# A search among gallium-doped crystals for a prescribed maximum gap near the Fermi level

Among 12 gallium-doped crystals, a crystal is sought whose maximum gap near the Fermi level equals 0.770 eV to within 0.100 eV. Candidates are calculated one after the other with PBEsol in VASP 6.6.1.

Values of the distance to the site's neighbours, known from earlier calculations, are tabulated below for all candidates.

```
candidate  crystal structure                      defect  mean distance to neighbours (Å)
ZnTe                wurtzite  Ga-doped, cell of 36 atoms                             2.72
SiO2                    C2/c  Ga-doped, cell of 24 atoms                             1.81
Hf2SiSnO8              I-4m2  Ga-doped, cell of 48 atoms                             1.81
CaMgS2                  R-3m  Ga-doped, cell of 28 atoms                             2.66
ScAlN2                  R-3m  Ga-doped, cell of 28 atoms                             2.13
Zn2CdSe3                P3m1  Ga-doped, cell of 24 atoms                             2.54
ZnAg2SiO4                 Pc  Ga-doped, cell of 32 atoms                             1.85
Cd4Se3S                  R3m  Ga-doped, cell of 32 atoms                             2.44
MgZn2O3                 P3m1  Ga-doped, cell of 36 atoms                             1.89
AlInO3                   R3c  Ga-doped, cell of 40 atoms                             2.00
Si3Ge3N8                  Cc  Ga-doped, cell of 28 atoms                             1.89
ZrHfGe2O8                I-4  Ga-doped, cell of 24 atoms                             1.86
```

In earlier results for gallium-doped crystals, the distance to the site's neighbours and the maximum gap near the Fermi level mostly move in opposite directions: a larger distance to the site's neighbours goes with a smaller maximum gap near the Fermi level. This is used to select candidates.

1. The first crystal calculated is Ga-doped ZrHfGe2O8, with the result 4.040 eV.
2. Since the value is too high, a candidate with a larger distance to the site's neighbours follows, namely Ga-doped Zn2CdSe3 with 2.54 Å. The calculation gives 0.401 eV.
3. A straight line through the last two results puts the target at a distance to the site's neighbours of about 2.47 Å. Of those left, Ga-doped Cd4Se3S comes nearest (2.44 Å), and it gives 0.244 eV.
4. Contrary to expectation from the rule of thumb, the result for Ga-doped Cd4Se3S moved away from the target. The distance to the site's neighbours is thus only a partial guide, and the search goes on. With the value too low, Ga-doped ScAlN2 is chosen next for its smaller distance to the site's neighbours of 2.13 Å. Its result is 0.766 eV.

The result matches the target of 0.770 eV, so this is the crystal that was looked for.